We are given 14 crystals of space group Amm2. We look for one whose estimated Vickers hardness equals 5.75 GPa to within 0.20 GPa. Each candidate is calculated separately with PET-OMat-S in UPET. We already know the volume per atom for every candidate from earlier calculations. They are collected in the following table.

| candidate | volume per atom (Å³) |
|---|---|
| Si5Ge2Sn | 22.881 |
| In4SbAs3 | 31.370 |
| In8As5P3 | 28.409 |
| Si7Sn | 22.084 |
| Al4SbAs2P | 24.430 |
| Si7Ge | 20.768 |
| Ga4SbAs2P | 24.595 |
| Al2Ga2AsP3 | 21.532 |
| In4SbAs2P | 30.537 |
| GaInB6Sb8 | 21.439 |
| Al8As5P3 | 22.490 |
| Ga2In2SbP3 | 25.821 |
| Ga4SbAsP2 | 23.782 |
| Al4PN3 | 12.868 |

Among crystals of space group Amm2, a larger volume per atom mostly goes with a lower estimated Vickers hardness. This is known from earlier results. It helps us choose the next candidate.

The first candidate is Al4SbAs2P. Its estimated Vickers hardness comes out as 5.35 GPa.

Too low. Next comes Ga4SbAsP2, with a smaller volume per atom of 23.782 Å³. It yields 5.78 GPa.

The result agrees with the target 5.75 GPa within the tolerance. The search ends with this crystal after two runs.